Finding the pressure that gives Na2SeO (P-6m2) a set minimum direct gap

At which pressure does the minimum direct gap of Na2SeO (P-6m2) come to 1.34 eV, within 0.01 eV? We find out with HSE06@PBE in GPAW 26.7.0. The crystal structures come from an earlier relaxation with PBE. We restrict the search to the settings we can compute, which are 0, 2.5, 5 and 10 GPa.

At 10 GPa the calculation gives 1.21 eV. With the first run placed at the extreme end of the range and its result too low, the search could only move in one direction. 2.5 GPa was therefore tried next, giving 1.29 eV. Fit a straight line to the last two points. It predicts the target at about −2.2 GPa. At 0 GPa, the nearest setting, we obtain 1.33 eV. This is close enough. We end the search here.